For SiSn (zinc blende), the thickness of a hydrogen-capped film with (110) faces is to be found at which the band gap comes to 0.969 eV, with a tolerance of 0.030 eV. The runs are done with PBEsol in Quantum ESPRESSO. Runs can be performed at the following settings only: 6.4, 8.5, 10.6 and 12.7 Å.

A first run at 8.5 Å gives 1.150 eV. Too high a value is found, but one run does not show the direction. A second run at 12.7 Å gives 0.894 eV.

With the target between the values at 8.5 Å and 12.7 Å, 10.6 Å is chosen. This yields 0.983 eV. The result lies close enough to the target, and no further runs are needed. In total, three runs were made.